The question is at which pressure the lattice parameter a of VFeSb (half-Heusler) reaches 5.689 Å, within 0.004 Å. It is answered by calculations with PET-MAD-S 1.6 in UPET. At settings other than 0, 2, 4, 6 and 8 GPa, no runs could be done.

At 8 GPa, the first calculation yields 5.668 Å.

It is known that pressure usually shortens the lattice parameters. With the current value too low, the search therefore moves to 6 GPa, where the result is 5.687 Å. This lies within the tolerance, and the search ends after two runs.